Which pressure gives Ta (bcc) the density of states near the Fermi level we want?

At which pressure does the density of states near the Fermi level of Ta (bcc) reach 1.26 states/eV per atom, to within 0.01 states/eV per atom? Calculations with r2SCAN in VASP 6.6.1 can answer that. The search is confined to 0, 5, 10 and 20 GPa, as these are the only settings at which runs can be made.

Starting at 10 GPa, the calculation gives 1.20 states/eV per atom. This lies below the target. A second run at 5 GPa is needed to find the direction, and it gives 1.22 states/eV per atom.

Going by a straight line through the last two runs, the target should be near -5.0 GPa. The nearest setting, 0 GPa, produces 1.26 states/eV per atom. Done: 0 GPa gives 1.26 states/eV per atom, which meets the target after three runs.